# Tuning the volume per atom of HfN (NiAs type) through the strain along [0001] under uniaxial stress

Using VASP with r2SCAN, runs at several settings were made to find the strain along [0001] under uniaxial stress at which the volume per atom of HfN (NiAs type) is 11.570 Å³, within 0.010 Å³. Only the settings -1.6, -0.8, 0, +0.8 and +1.6 % were available for the runs.

At 0 %, the first calculation gives 11.508 Å³. It is known that stretching a crystal usually gives it more volume. As the current value was too low, this pointed towards +1.6 %, and that run returned 11.628 Å³.

A linear estimate from the last two runs puts the target near +0.83 %, so I chose the nearest available setting, +0.8 %, where the result is 11.567 Å³. This is close enough to the target of 11.570 Å³, so the search ended after three runs.